# Matching a required formation energy across crystals of space group Pmmm that contain gallium

We sought to identify which of 9 crystals of space group Pmmm that contain gallium has a formation energy of -0.463 eV/atom, to within 0.020 eV/atom, by calculating the formation energy of one candidate at a time with PBE in the unnamed code. The table below gives the volume per atom of every candidate as known from previous calculations.

| candidate | volume per atom (Å³) |
|---|---|
| Ti4Al3Ga | 16.1 |
| BaCaGa4 | 26.7 |
| TaGaB4 | 9.3 |
| BaMgGa4 | 25.2 |
| Mn2AlGa | 13.3 |
| Zr4Al3Ga | 19.2 |
| BaSrGa4 | 28.0 |
| ZnGaCuSb2 | 22.0 |
| Ti2AlGa | 16.0 |

For crystals of space group Pmmm that contain gallium, previous calculations indicate that those with a larger volume per atom mostly have a lower formation energy, and the next candidate was chosen on this basis.

For the first candidate, BaMgGa4, the calculation gave -0.236 eV/atom. To lower the value, a candidate with a larger volume per atom was selected. BaSrGa4, with 28.0 Å³, gave -0.494 eV/atom. Fitting a straight line to the last two results suggests a volume per atom of roughly 27.7 Å³. BaCaGa4, at 26.7 Å³, is the closest of the candidates left and gave -0.469 eV/atom. As the value lies within the tolerance, this is the crystal sought, found after three runs.